We search for the share of Si replaced by Sn that gives Si3Ge3N8 (Pm) a mean nearest-neighbour distance of 1.800 Å within 0.007 Å. The mean nearest-neighbour distance is calculated with r2SCAN in the unnamed code. Only the settings 0, 33.3, 66.7 and 100 % are available for calculation.

The search starts at 100 %, which gives 1.890 Å. At the starting setting, which lies at one end of the range, the value came out too high. All remaining candidates lie on one side of this setting. Of these, 66.7 % was run next. Its result is 1.832 Å. Drawing a straight line through the last two runs gives about 48 %. At 33.3 %, the nearest available setting, the result is 1.797 Å. The target is met within the tolerance. The search ends with this run.